Here the search is over 11 crystals that contain iron for a maximum zone-centre phonon frequency without LO shift of 368 cm⁻¹, allowing 20 cm⁻¹. The calculations are done one at a time with PET-OMat-S in UPET.

For each candidate, the known mean atomic mass is given in the following table.

```
candidate,mean atomic mass (u)
Fe3Ni2Pt (C2/m),80
MnFe2Ni6Pd3 (Pmm2),70
MnFe3Pt4 (I4/mmm),125
Fe2CoPtB4 (Pm),51
MnAlFeAs (P2_1),53
Zr2Fe4SnC (P4/mmm),67
Mn3Fe13 (P4/mmm),56
Fe4Ni3Pt (C2/m),74
La2ScFeO6 (R-3),47
Mn3Fe3Sn2 (P4mm),71
Ba2FeMoO6 (Fm-3m),52
```

Earlier results for crystals that contain iron suggest that a higher mean atomic mass usually goes with a lower maximum zone-centre phonon frequency without LO shift, and we use that to guide the choice.

Starting with Zr2Fe4SnC, the calculated maximum zone-centre phonon frequency without LO shift is 287 cm⁻¹.

That is too low, so the next candidate should have a lower mean atomic mass: Mn3Fe13, with 56 u. It gives 319 cm⁻¹.

That falls short, so the next candidate is Fe2CoPtB4, with a lower mean atomic mass of 51 u. Its result is 689 cm⁻¹.

From a straight line through the two most recent results, the target should sit at a mean atomic mass of about 55 u. The best match left is MnAlFeAs at 53 u, giving 378 cm⁻¹.

This crystal matches the target within tolerance, which ends the search.